This section asks what pressure brings the density of HgCdTe2 (P-6m2) to 6.849 g/cm³. A tolerance of 0.020 g/cm³ applies, and the calculations use PBE in GPAW 26.7.0. The accessible settings are limited to 0, 0.5, 1 and 2 GPa.

At 0 GPa, the first calculation gives 6.578 g/cm³. Because pressure raises the density, the search can respond to a value that is too low in a definite way. It continues with 0.5 GPa. That run gives 6.716 g/cm³. A linear estimate from the last two results points to about 0.98 GPa. The closest setting that can be used is 1 GPa. It yields 6.837 g/cm³. This lies within the tolerance of the target, and the search ends.